# The density of crystals of two elements: a search for a set value

Here we have 11 crystals of two elements. We want one whose density is 5.18 g/cm³, give or take 0.50 g/cm³. The runs use PBE in VASP 6.6.1, one candidate at a time. We start from the mean atomic mass, which is known for all candidates:

| candidate | structure | mean atomic mass (u) |
|---|---|---|
| TiBr3 | Fm-3m | 72 |
| TiSe | P6/mmm | 63 |
| FePt | Amm2 | 125 |
| Si8O15 | Pmm2 | 20 |
| CdTe | P3_121 | 120 |
| Ge3Sn2 | P4mm | 91 |
| Pt2Ir | antifluorite | 194 |
| TeO | Fd-3m | 72 |
| Y4N3 | P6/mmm | 57 |
| Be4C | I422 | 10 |
| Ti3Pd5 | P4/mmm | 84 |

The mean atomic mass helps us here. In earlier results for crystals of two elements, crystals with a higher mean atomic mass mostly also had a higher density.

Our first choice is Ge3Sn2. The calculated density is 5.89 g/cm³. This lies above the target. So we move to a lower mean atomic mass. Ti3Pd5 has 84 u and gives 8.95 g/cm³. This goes against our guide. The result for Ti3Pd5 is further from the target. Clearly the mean atomic mass does not decide everything. The search goes on. Since we're above the target, we try Y4N3, with its lower mean atomic mass of 57 u. It gives 3.09 g/cm³. The straight line through the last two results reaches the target at a mean atomic mass of about 67 u, and TiSe (63 u) is closest among those left. It gives 3.38 g/cm³. This is too low. So we pick a crystal with a higher mean atomic mass: TiBr3, with 72 u. It gives 5.38 g/cm³. With this crystal the search is complete.